## Finding the strain along [001] under uniaxial stress at which Ti3W4 (Fmmm) reaches a given volume per atom

The task is to determine at which strain along [001] under uniaxial stress the volume per atom of Ti3W4 (Fmmm) comes to 16.18 Å³ within 0.01 Å³. Each run is a PET-MAD-S 1.6 calculation in UPET. In this exercise the calculations can be carried out only at the settings -1.6, -0.8, 0, +0.8 and +1.6 %, so the answer must be chosen from among these values.

Our first run is made at 0 %, and it gives 16.29 Å³. At this stage the value is too high. It is known that stretching a crystal usually gives it more volume, and so the setting -1.6 % should bring the value closer to the target. The run gives 16.17 Å³. At -1.6 % we obtain 16.17 Å³, within the tolerance of the target, and the search is complete after two runs.